At which pressure does the density of FePt3 (P4/mmm) reach 18.413 g/cm³, within 0.020 g/cm³? Calculations with SevenNet-0 in SevenNet are used to find out. No setting other than 0, 1.5, 3, 4.5 and 6 GPa is available for a run.

Starting at 0 GPa, the calculation returns 18.202 g/cm³.

So far the result is too low. It is known that pressure raises the density. The search therefore moves to 3 GPa, which gives 18.403 g/cm³.

The search ends here, after two runs. The result is within the tolerance.